I wanted to know at which biaxial strain in the (010) plane the mean nearest-neighbour distance of LuGa3O6 (Cm) reaches 1.925 Å, within 0.001 Å. I answered this with calculations using PBE in VASP. My runs can be set up at -1.2, 0, +1.2 and +2.4 % and nowhere else.

A first calculation at 0 % gives 1.910 Å. The current value is too low. From physics, stretching a crystal usually moves its atoms apart. The next setting is therefore +1.2 %, and there the value is 1.918 Å. A straight line through the two latest runs points to about +2.3 %. The nearest available setting is +2.4 %, where I obtained 1.926 Å. With this result the search is finished, after three runs in total.